TiIr2RuO8 (Pmmm): adjusting the biaxial strain in the (001) plane to obtain a set volume per atom

The aim of this part was to find the biaxial strain in the (001) plane at which the volume per atom of TiIr2RuO8 (Pmmm) reached 10.6 Å³, within 0.1 Å³. To answer this, calculations were run with PBE in SIESTA. For this question, the available settings were -1, 0, +1 and +2 %, and each run used one of these values.

The first setting tried was 0 %, and the result was 10.8 Å³.
At this point the value was too high. From physics, stretching a crystal usually gives it more volume. Following this, -1 % was run next and gave 10.6 Å³.
This met the target of 10.6 Å³ within the tolerance, so the search was complete.